For PtBrCl (Cc), we look for the biaxial strain in the (010) plane at which the volume per atom comes to 25.53 Å³, within 0.02 Å³. Each run is a calculation with rev-vdW-DF2 in VASP. Calculations are available only at the following settings: 0, +0.5, +1 and +1.5 %.

Our starting point is 0 %, which gives 25.21 Å³. The value so far is too low. Since stretching a crystal usually gives it more volume, the next setting should lie on the side this indicates, so we try +1 %. It gives 25.52 Å³. The result lies within the tolerance, so no further runs are needed.